Using SIESTA 5.4.2 with LDA, I determine which of 16 crystals of space group Cm that contain sulfur has a band gap of 2.57 eV, to within 0.10 eV, by calculating one candidate after another. Before these calculations, I had relaxed the crystal structures with r2SCAN.

Known beforehand is the mean atomic mass of each candidate, as listed here:

| candidate | mean atomic mass (u) |
|---|---|
| Cd6Te3SeS2 | 100 |
| NaGaHg2Se3S | 95 |
| Cd6Te4SeS | 108 |
| Mg2SeS | 40 |
| Hf5Se3S | 129 |
| Zn2SeS | 60 |
| Mg6Se5S | 48 |
| Nb5Se3S | 82 |
| Zr5Se3S | 81 |
| Cd5HgS6 | 80 |
| Li3AlGa2Se3S3 | 43 |
| Hg2SeS | 128 |
| GaCuHg2Se3S | 100 |
| GaAuHg2Se3S | 117 |
| Cd6TeSeS4 | 84 |
| Cd6SeS5 | 76 |

Earlier results for crystals of space group Cm that contain sulfur show that those with a higher mean atomic mass mostly have a smaller band gap. I use this to guide the choice of the next candidate.

1. I begin with Hf5Se3S and obtain a band gap of 0.00 eV.
2. The last value is too low. I continue with Mg6Se5S, whose mean atomic mass of 48 u is lower, and get 2.63 eV.

This is the crystal sought. The search is complete.